Ca3In2As4 (Pnnm): in-plane stress against biaxial strain in the (010) plane

We search for the biaxial strain in the (010) plane that brings the in-plane stress of Ca3In2As4 (Pnnm) to 1.34 GPa. The tolerance is 0.30 GPa. All runs use PBEsol in VASP. We can run at -3, -1.5, +1.5 and +3 %. No other settings are possible.

The first run, at -1.5 %, gives -1.69 GPa. So far the result is too low. Since more stretching needs more tensile stress, the next run uses +3 %. The result is 2.64 GPa.

The last two runs, joined by a straight line, hit the target near +1.6 %. The closest available setting is +1.5 %, which gives 1.45 GPa. This falls within the tolerance of the target value, 1.34 GPa. The search ends after three runs.

The table gives each run in the sequence in which it was done.

\begin{tabular}{lr}
\hline
strain (\%) & in-plane stress (GPa) \\
\hline
-1.5 & -1.69 \\
3 & 2.64 \\
1.5 & 1.45 \\
\hline
\end{tabular}